For B2SbAs (P-4m2), we look for the biaxial strain in the (001) plane that gives a band gap of 0.46 eV within 0.03 eV. The band gap is calculated with PBEsol, using Quantum ESPRESSO. Only the following settings can be used in a run: 0, +1.2, +2.4 and +3.6 %.

The first setting tried is 0 %, which gives 0.74 eV. The result of the first run, made at the edge of the range of settings, was above the target. This leaves settings on one side only. Of these, +2.4 % is run next, with the result 0.45 eV. The run at +2.4 % gives 0.45 eV and meets the target. In total, two runs were made. An interpolation between the runs places exactly 0.46 eV at about +2.32 %.